Which of the crystals of space group Pmm2 has the required Young's modulus

This search covers 9 crystals of space group Pmm2. The goal is a Young's modulus of 389.07 GPa within 10.00 GPa, and candidates are calculated one after another using MACE-MPA-0 in MACE.

For each candidate we already have the volume per atom from previous calculations, as listed here:

\begin{tabular}{lr}
\hline
candidate & volume per atom (Å³) \\
\hline
ZrHf2VN4 & 11.3 \\
FeCo2Ni & 11.2 \\
NiCuAg4Sn2 & 17.5 \\
VWC2 & 9.8 \\
HfNbW2C4 & 11.2 \\
Al6Co2NiCuAg2 & 13.5 \\
Ta2WMoC4 & 10.8 \\
Nb2WMo & 16.9 \\
Co2NiRh & 11.9 \\
\hline
\end{tabular}

We rely on a trend seen earlier for crystals of space group Pmm2: where the volume per atom is larger, the Young's modulus is mostly lower. This helps decide which candidate comes next.

First up is Co2NiRh, with a calculated Young's modulus of 259.88 GPa. To bring the value up toward the target, we try a smaller volume per atom. VWC2, at 9.8 Å³, gives 486.06 GPa. A straight line through the last two results suggests a volume per atom near 10.7 Å³. Ta2WMoC4, at 10.8 Å³, is the nearest remaining candidate and yields 389.86 GPa. This crystal falls within the tolerance of the target, so the search ends with it.